We are looking for a crystal with a minimum direct gap of 1.43 eV, within 0.10 eV, among 15 crystals that contain tellurium. The minimum direct gap of each candidate is calculated with mBJ in VASP, one by one. The atomic positions and cell shapes come from an earlier relaxation with r2SCAN.

Here is the known mean atomic mass for each candidate:

| candidate | structure | mean atomic mass (u) |
|---|---|---|
| Zn2Pb3Te4Se | C2/m | 134.17 |
| Al2Cu2TeS3 | C2 | 50.60 |
| ZnTe | zinc blende | 96.49 |
| Sn5PbTe6 | C2/m | 130.53 |
| Mg2ZnCd2Te5 | R3m | 97.68 |
| GaAgTe2 | I-42d | 108.20 |
| ZnAlInTe2S2 | C2 | 75.21 |
| GeTe2O6 | P2_1/c | 47.09 |
| NaLiY2Te4 | Cm | 89.77 |
| GeTe | R3m | 100.11 |
| Zn6TeSe3S2 | P2 | 68.41 |
| K2Te | antifluorite | 68.60 |
| MgAlInTe2S2 | C2 | 69.35 |
| Cd3TeSe2 | P3m1 | 103.80 |
| Pb2TeS | P4/nmm | 143.51 |

For crystals that contain tellurium, earlier results show that mean atomic mass and minimum direct gap tend to move in opposite directions: a higher mean atomic mass mostly means a smaller minimum direct gap. We use this to pick the next candidate.

Our first calculation, for Al2Cu2TeS3, gives 1.89 eV. The result is above the target, so we turn to a crystal with a higher mean atomic mass, namely Zn6TeSe3S2 (68.41 u), which gives 1.64 eV. A straight line through the last two results puts the target at a mean atomic mass of about 83.37 u. Of the crystals left, NaLiY2Te4 comes closest, at 89.77 u, and it gives 1.48 eV. With this result, the search is over: this is the crystal we wanted, found after three runs.